Search among 13 crystals that contain boron for one with an elastic constant C13 of 228.1 GPa, with a tolerance of 8.0 GPa. The elastic constant C13 of each candidate is calculated in turn, with SevenNet-l3i5 in SevenNet 0.13.0.

The table below collects the volume per atom of each candidate, known from previous calculations.

```
candidate  structure  volume per atom (Å³)
MnCr4FeB4       P4/m                   8.9
HfB2          P6/mmm                  10.0
AlBAs2           R3m                  18.9
Nb4BPO2        P-3m1                  12.4
GaInBAs3        P3m1                  22.0
MnB2          P6/mmm                   7.5
Mg3BN3        P4/mmm                  10.9
LiAuB2C2       P-3m1                  10.0
Ta6Si2B        P-62m                  15.7
Ta2BP           R-3m                  14.2
Cr3B2         P4/mbm                   9.0
Al2BSb2As       P3m1                  24.0
LaSiB12       P4/mmm                  10.3
```

Previous data on crystals that contain boron link a larger volume per atom to a lower elastic constant C13 in most cases, and that steers which candidate comes next.

For Ta6Si2B, the first candidate, the calculated elastic constant C13 is 153.5 GPa. Since this falls short, a candidate with a smaller volume per atom is chosen: Mg3BN3 (10.9 Å³), which returns 51.9 GPa. The result for Mg3BN3 moved away from the target, against the rule of thumb, so volume per atom is not all that counts. The search goes on. With the value too low, MnCr4FeB4 comes next for its smaller volume per atom of 8.9 Å³, and it gives 253.8 GPa. The linear estimate from the last two results is a volume per atom of about 9.2 Å³. Of the crystals left, Cr3B2, at 9.0 Å³, is nearest, and it gives 231.7 GPa. This is the crystal we were looking for, so the search stops here.